Question: which of 10 crystals of two elements has a minimum direct gap of 5.88 eV, within 0.10 eV? The minimum direct gap is calculated for one candidate at a time with HSE06 in VASP. Structures: relaxed with r2SCAN+rVV10 before these calculations.

Candidates with their known mean atomic mass:

```
candidate        mean atomic mass (u)
TlF (rock salt)                 111.7
MoS3 (Pnma)                      48.0
CrF6 (R-3)                       23.7
GeSe (Pnma)                      75.8
WS2 (R3m)                        82.7
ZnSe (P4/nmm)                    72.2
WTe2 (P6_3/mmc)                 146.3
BN (P-6m2)                       12.4
BP (P6_3/mmc)                    20.9
MgC2 (rutile)                    16.1
```

Guide for the search: in crystals of two elements, earlier results pair a higher mean atomic mass mostly with a smaller minimum direct gap.

1. First run on TlF: 2.88 eV.
2. A lower mean atomic mass should raise the result. Candidate MgC2 (16.1 u) gives 3.94 eV.
3. Since the value is below the target, BN follows, with its lower mean atomic mass of 12.4 u. It gives 5.88 eV.

That matches the target within tolerance. The search ends with this crystal.